Among 13 crystals of space group P-43m, which one has a density of 2.10 g/cm³ to within 0.10 g/cm³? I find out by calculating candidates one by one with rSCAN, in GPAW.

The table below gives the known mean atomic mass of all candidates.

| candidate | mean atomic mass (u) |
|---|---|
| Cd4H5F3 | 42.64 |
| TaCu3S4 | 62.48 |
| Li7AgO4 | 18.37 |
| Si4Ge3C | 42.78 |
| Ge7C | 65.05 |
| Si7C | 26.08 |
| Si3Ge5 | 55.93 |
| NaLi7O4 | 11.30 |
| NaLiZn3Te4 | 81.83 |
| Na2Zn3Te4 | 83.61 |
| TaCu3Se4 | 85.93 |
| TaCu3Te4 | 110.25 |
| Zn4SeS3 | 54.58 |

I choose candidates with the help of earlier results for crystals of space group P-43m: in these, the mean atomic mass and the density mostly rise together, so a higher mean atomic mass points to a higher density.

A first calculation, for Li7AgO4, gives a density of 3.24 g/cm³. To bring the value down I take NaLi7O4, whose mean atomic mass of 11.30 u is lower. It yields 2.10 g/cm³. With 2.10 g/cm³, NaLi7O4 meets the target of 2.10 g/cm³. The search took two runs.